Using MACE with MACE-MPA-0, the formation energy is calculated for candidates from 14 crystals that contain titanium, one at a time, until one reaches −3.208 eV/atom within 0.100 eV/atom. The candidates and their volume per atom, as obtained in earlier calculations, are tabulated below.

```
candidate	structure	volume per atom (Å³)
Ti4O	Pm-3m	13.845
Ti2MoN3	P-3m1	9.791
Ti2CoNiSi2	Pmn2_1	13.182
La3Sc2TiO9	Cmmm	13.094
Hf2TiTaSi4	Pmmm	16.426
NaTi2PC	P4mm	19.335
TiPd5	F-43m	16.404
Hf2Ti2VN5	Imm2	10.396
HfTiGe2O8	Cm	11.934
TiMo3CN	Imm2	12.319
Ti3C2	R-3m	12.297
SrCaZrTiO6	P4_2/m	12.959
TiZn2Co	Heusler	13.432
TiVSi2	Pmm2	13.679
```

For crystals that contain titanium, previous results indicate that the formation energy is mostly higher where the volume per atom is larger, and the search makes use of this. The first candidate is La3Sc2TiO9, whose formation energy comes out at −3.480 eV/atom. Since the result is below the target, TiZn2Co is chosen next for its larger volume per atom of 13.432 Å³. Its result is −0.122 eV/atom. This is too high, so a crystal with a smaller volume per atom comes next: Ti2CoNiSi2, whose volume per atom is 13.182 Å³. It gives −0.853 eV/atom. No crystal meeting the requirement was identified. The results gathered so far, together with the selection rule, indicate a volume per atom in the range 13.094 Å³ to 13.182 Å³. There is no untried candidate in that range. Of the crystals examined, La3Sc2TiO9 came nearest, at −3.480 eV/atom.